# Matching a desired linear thermal expansion coefficient at 300 K within crystals that contain lanthanum

Among 10 crystals that contain lanthanum, we seek one with a linear thermal expansion coefficient at 300 K of 4.6 ×10⁻⁶/K to within 0.3 ×10⁻⁶/K, calculating the linear thermal expansion coefficient at 300 K with PBEsol in VASP 6.6.1 for one candidate at a time.

The table below gives the bulk modulus of each candidate, taken from previous calculations.

```
candidate,bulk modulus (GPa)
La3InN (Pm-3m),72.0
LaTl3 (Cu3Au type),54.4
LaSi (Pnma),73.8
La2SbAs (P4/mmm),63.0
LaAuSb2 (P4/nmm),75.0
LaB2C2 (P4/mbm),173.1
RbLaS2 (R-3m),40.7
La2O3 (R-3c),106.4
La4Te3S (Pm-3m),66.9
LaCd (CsCl type),50.4
```

In the case of crystals that contain lanthanum, earlier work shows that a higher bulk modulus is largely associated with a smaller linear thermal expansion coefficient at 300 K, and the search is steered accordingly.

LaSi is calculated first and gives 8.5 ×10⁻⁶/K. Since the result lies above the target, the next candidate should have a higher bulk modulus. The choice is La2O3 (106.4 GPa), giving 7.6 ×10⁻⁶/K. The result is above the target, so LaB2C2, with a higher bulk modulus of 173.1 GPa, is calculated next and gives 4.8 ×10⁻⁶/K. Agreement with 4.6 ×10⁻⁶/K is achieved within the tolerance, identifying this crystal as the one sought.